The aim here is to find the share of I replaced by Cl that gives CuI (zinc blende) a volume per atom of 22.306 Å³, within 0.400 Å³. All runs use PBEsol, in VASP. The calculations cover only the settings 0, 25, 50, 75 and 100 %.

Starting at 75 %, the value is 20.354 Å³. This is too low. One run does not show which way to go. So a second run is made at 100 %. It gives 18.564 Å³. A straight line through the last two points crosses the target at about 48 %. The run at 50 %, the nearest setting, gives 22.285 Å³. This is within the tolerance. The search ends here.

For reference, the runs are listed below in the order in which they were made.

```
share replaced (%)  volume per atom (Å³)
75                                20.354
100                               18.564
50                                22.285
```